The search determines the share of Al replaced by Ga at which the mean nearest-neighbour distance of Hf4ZnAl6Ag (C2/m) reaches 2.7301 Å to within 0.0010 Å, using PET-OMAD-S calculations in UPET 0.3.1. Results are available solely for 0, 33.3, 66.7, 83.3 and 100 %.

Run one, at 83.3 %, gives 2.7152 Å. The value is too low, and one run does not show which way to go, so 33.3 % is tried next: 2.7253 Å.

A straight line through the last two runs reaches the target at about 10 %, and the nearest available setting, 0 %, gives 2.7301 Å. The result matches the target of 2.7301 Å within the tolerance, so the search ends after three runs.